The task is to pick out, from 12 crystals of space group I-4m2, a crystal whose maximum zone-centre phonon frequency without LO shift is 226.03 cm⁻¹ within 20.00 cm⁻¹. Candidates are run one after another with PET-OMAD-S in UPET. The candidates and their bulk moduli, known from earlier runs:

| candidate | bulk modulus (GPa) |
|---|---|
| AlB2SbP2 | 107.07 |
| MgCd4SeS4 | 57.18 |
| B3SbAs2 | 120.28 |
| ZrGeO4 | 177.70 |
| Mg2Zn2CdSe5 | 53.31 |
| NbAl2Ru | 167.33 |
| AlIn2AsN2 | 111.16 |
| SrZnPdSi2 | 88.59 |
| WMoC | 285.63 |
| Hg5Se2S3 | 53.94 |
| BaMgGa3 | 42.21 |
| GaB2P3 | 127.28 |

Within crystals of space group I-4m2, earlier results suggest that a higher bulk modulus mostly means a higher maximum zone-centre phonon frequency without LO shift. Candidates picked with that in mind.

First candidate: SrZnPdSi2, maximum zone-centre phonon frequency without LO shift 362.56 cm⁻¹. Result above target. Next candidate Mg2Zn2CdSe5, whose bulk modulus of 53.31 GPa is lower. It gives 324.28 cm⁻¹. The value is too high, so the next pick has a lower bulk modulus. BaMgGa3, with 42.21 GPa, gives 220.92 cm⁻¹. This is the crystal sought (target 226.03 cm⁻¹). Search stopped after three runs.